Using r2SCAN in VASP, we calculate the mean nearest-neighbour distance of 10 crystals of space group Imm2 that contain phosphorus one by one until a value of 2.4740 Å, within 0.0300 Å, is found.

The candidates and their known mean atomic mass are as follows.

| candidate | mean atomic mass (u) |
|---|---|
| Al3PN2 | 23 |
| Al2Ga3As2P3 | 51 |
| Ga3As2P | 65 |
| Ga3PN2 | 45 |
| Ga3SbAsP | 73 |
| TiVP2 | 40 |
| Ga2SbAs2P | 74 |
| Ga5P4N | 49 |
| AlB3P2N2 | 19 |
| B3PN2 | 15 |

Among crystals of space group Imm2 that contain phosphorus, a higher mean atomic mass mostly goes with a larger mean nearest-neighbour distance, according to earlier results. The search uses this trend. For Ga5P4N, the first candidate, the mean nearest-neighbour distance comes out as 2.2041 Å. Since the result falls short of the target, the next candidate has a higher mean atomic mass. This is Ga3As2P (65 u), which gives 2.3927 Å. A straight line through the last two results puts the target at a mean atomic mass of about 72 u. Of the remaining candidates, Ga3SbAsP comes nearest (73 u), and it gives 2.4623 Å. Ga3SbAsP gives 2.4623 Å, which meets the target, and the search ends.